**Selecting from films with (11-20) faces by electron affinity**

The search covers 14 films with (11-20) faces and seeks an electron affinity of 3.9 eV, within 0.1 eV, using r2SCAN in VASP for one candidate after another. A separate method, PBE, supplies the relaxed crystal structures used here. The following table gives the band gap of each candidate from earlier calculations.

```
candidate         crystal structure                   film  band gap (eV)
B2SbP(11-20)                   P3m1                  3.5 Å          0.988
AlIn4As4P(11-20)                R3m                  4.3 Å          1.996
GaAlSb2(11-20)                 P3m1                 11.0 Å          1.158
GeSnSe2(11-20)                  R3m                  8.2 Å          1.063
Pb5TeS4(11-20)                 R-3m                  8.6 Å          1.555
Al2CS(11-20)                    R3m                  3.5 Å          2.213
LiCl(11-20)                wurtzite                 13.7 Å          6.575
ZnS(11-20)                      R3m                  7.7 Å          3.090
BN(11-20)                  wurtzite                 11.5 Å          4.564
Mg2SeS(11-20)                   R3m                 10.3 Å          3.385
CsMgICl2(11-20)                   –  7 Å, I at the surface          4.199
Si2Ge3Sn(11-20)                P3m1        4.1 Å, H-capped          2.225
Al4InSb5(11-20)                 R3m                  6.7 Å          0.295
Sc3AlN4(11-20)                 R-3m                  6.3 Å          1.530
```

The search relies on a trend from earlier results for films with (11-20) faces: where the band gap is larger, the electron affinity is mostly smaller.

The search starts with Sc3AlN4(11-20), whose electron affinity comes out at 2.3 eV.

The result falls short of the target. The search moves to a smaller band gap and takes B2SbP(11-20) (0.988 eV), which gives 4.4 eV.

A straight line through the last two results reaches the target at a band gap near 1.117 eV. Nearest among those left is GaAlSb2(11-20) (1.158 eV), with a result of 3.9 eV.

This crystal is the one the search looks for, so the search stops here.